Runs with CHGNet 0.3.0+D3(BJ) in the chgnet package determine at which biaxial strain in the (10-10) plane the volume per atom of In6As5N (P31m) comes to 25.648 Å³, within 0.006 Å³. The available settings are limited to -1, -0.5, 0, +0.5 and +1 %.

The first run, at +1 %, gives 25.690 Å³.

The current value is too high. It is known that stretching a crystal usually gives it more volume. The next setting is therefore +0.5 %, giving 25.686 Å³.

Going further, to -0.5 %, gives 25.625 Å³.

Taking the last two runs as a straight line, the target falls at about -0.12 %. The closest setting available, 0 %, yields 25.651 Å³.

This meets the target within the tolerance. The search ends after four runs.

All runs described above are listed below in the order in which they were made.

```
strain (%)  volume per atom (Å³)
1                         25.690
0.5                       25.686
-0.5                      25.625
0                         25.651
```